The aim was to find which of 10 crystals that contain rhodium had a maximum atomic spin moment of 3.07 μB, within 0.06 μB. The maximum atomic spin moment was calculated for one candidate at a time with LDA in VASP. These calculations used structures relaxed previously with PBEsol. Values of the density of states near the Fermi level from earlier calculations are given below for all candidates.

```
candidate,structure,DOS within 0.2 eV of the Fermi level (states/eV per atom)
FeRh,CsCl type,1.23
Mn2GaRh,P4/mmm,0.96
CoRh,R-3m,1.38
MnRh2Sn,Heusler,0.58
CoRh,P3m1,1.45
CoPt2Rh,C2/m,1.56
Fe2CoRh,Cmmm,1.14
Fe4Co3Rh,P4/mmm,1.00
CoRh,WC type,1.49
Co2Rh,Immm,1.85
```

The choice was guided by earlier results for crystals that contain rhodium, in which a higher density of states near the Fermi level mostly went with a smaller maximum atomic spin moment. The search began with CoRh (P3m1), which gave 1.62 μB. This was too low, so a crystal with a lower density of states near the Fermi level came next: Mn2GaRh, whose density of states near the Fermi level was 0.96 states/eV per atom. It gave 3.08 μB. Its result matched 3.07 μB within the tolerance, which made it the crystal looked for.